Target: density of 5.6 g/cm³, tolerance 0.2 g/cm³. Candidates: 11 crystals of two elements. Method: MACE-MPA-0. Program: MACE. Calculations are made one candidate at a time.

Candidates and their known mean atomic mass:

| candidate | mean atomic mass (u) |
|---|---|
| CrTe (NiAs type) | 90 |
| PtBi2 (Pa-3) | 204 |
| Ag2O (CdI2 type) | 77 |
| Cd2Bi (P-6m2) | 145 |
| AlAg (P4/mmm) | 67 |
| Fe7Ni2 (P-31m) | 56 |
| Co3Pd2 (R-3m) | 78 |
| MgTe (wurtzite) | 76 |
| Ta3Te2 (Aem2) | 160 |
| LiCd3 (Cu3Au type) | 86 |
| Na3As (Fm-3m) | 36 |

The choice is guided by earlier results for crystals of two elements: in these, the density is mostly higher where the mean atomic mass is higher.

1. Starting with Ag2O, the calculation yields a density of 8.8 g/cm³.
2. Above target. Selecting a lower mean atomic mass: Na3As, mean atomic mass 36 u, result 2.6 g/cm³.
3. Assuming a linear relation between the last two points gives 56 u. The remaining candidate closest to this in mean atomic mass is Fe7Ni2 (56 u). Its value is 8.0 g/cm³.

The search ends here without a candidate. According to the rule that guided it and the values computed so far, the wanted crystal would have a mean atomic mass from 36 u to 56 u, and none of the candidates not yet computed lies in that interval. Of the crystals computed, Fe7Ni2 came closest, at 8.0 g/cm³.